# Finding the strain along [1-100] under uniaxial stress at which TaNbP2 (P-6m2) reached a chosen volume per atom

For TaNbP2 (P-6m2), the strain along [1-100] under uniaxial stress was varied to bring the volume per atom to 15.750 Å³, within 0.010 Å³. Each run was a PBE calculation in the unnamed plane-wave code. For this question, the available settings were -3, -2, -1 and 0 %, and each run used one of these values.

At −1 %, the first calculation gave 15.908 Å³. At this point the value was too high. From physics, stretching a crystal usually gives it more volume. Following this, −2 % was run next and gave 15.831 Å³. From a straight line through the two most recent runs, the target lay at about −3.1 %. The next run was made at −3 %, the nearest available setting, and gave 15.754 Å³. Since this lay within the tolerance, no further runs were needed, and three runs had been made in total.